Which of 12 films that contain lead has an electron affinity of 3.21 eV, within 0.04 eV? We calculate the electron affinity candidate by candidate with PBE in CP2K 2026.2. We take the crystal structures as relaxed with PBEsol and do not relax them again.

The table below lists the band gap of each candidate from earlier calculations.

| candidate | crystal structure | film | band gap (eV) |
|---|---|---|---|
| Sn4Pb2Te3Se3(110) | P2/m | 3.8 Å | 0.213 |
| Pb4SeS3(11-20) | R-3m | 8.4 Å | 1.193 |
| Pb5TeSe4(100) | C2/m | 18.9 Å | 0.524 |
| Pb2TeSe(110) | Pmc2_1 | 9.5 Å | 0.438 |
| CdPbSe2(100) | Pmn2_1 | 8.1 Å | 1.226 |
| Sn2Pb3Te4Se(100) | I4mm | 8.9 Å | 0.455 |
| BaSnPbO4(001) | – | 13 Å, Pb at the surface | 2.315 |
| Pb4TeSe2S(110) | P4mm | 6.1 Å | 1.054 |
| Pb2SeS(11-20) | R-3m | 4.2 Å | 1.652 |
| Cd2PbS3(100) | Imm2 | 8.4 Å | 1.777 |
| Pb3Te2Se(10-10) | P-3m1 | 15.5 Å | 0.482 |
| PbS2(100) | I4/mcm | 12.1 Å | 0.297 |

Among films that contain lead, a larger band gap has mostly gone together with a smaller electron affinity in earlier results, and the search makes use of this.

The search opens with CdPbSe2(100). Its electron affinity is 3.95 eV. Since the result is too high, we go to a larger band gap: BaSnPbO4(001), at 2.315 eV, gives 2.74 eV. A linear estimate from the last two results places the target near a band gap of 1.892 eV. We take Cd2PbS3(100), the closest remaining candidate at 1.777 eV, and obtain 3.22 eV. This crystal is the one the search looks for, and the search ends after three runs.